HSE06 calculations in the unnamed plane-wave code, done one candidate at a time, are used to find which of 12 crystals that contain indium has an effective electron mass within 0.01 mₑ of 0.36 mₑ. From earlier calculations we already know the minimum direct gap of every candidate, as the following table shows.

\begin{tabular}{lr}
\hline
candidate & minimum direct gap (eV) \\
\hline
GaInHgTe4 (I-4) & 1.40 \\
ScGa2InS6 (Imm2) & 1.10 \\
Ga3In2N5 (R3m) & 1.29 \\
AlInCu2SeS3 (P1) & 1.93 \\
InAuS2 (I-42d) & 0.38 \\
InSb2BrO4 (P4/mmm) & 2.59 \\
Y2Sc2InN5 (C2/m) & 2.17 \\
ZnInCuSe3 (Cm) & 0.96 \\
ScInS2 (P6\_3/mmc) & 2.20 \\
In2Cu2Te3S (C2) & 1.02 \\
Sc2Ga2InN5 (C2/m) & 3.31 \\
ScInO3 (Pmn2\_1) & 4.10 \\
\hline
\end{tabular}

Among crystals that contain indium, a larger minimum direct gap has mostly gone with a larger effective electron mass in earlier results. This guides which candidate to try next. We start with InAuS2, which gives 0.07 mₑ. This is too low, so we move to a crystal with a larger minimum direct gap: InSb2BrO4, with 2.59 eV. It gives 0.26 mₑ. We next take ScInO3, whose minimum direct gap of 4.10 eV is closest to the linear estimate of 3.75 eV from the last two results. It gives 0.36 mₑ. This matches the target of 0.36 mₑ within the tolerance, so this crystal is the one we were looking for, found after three runs.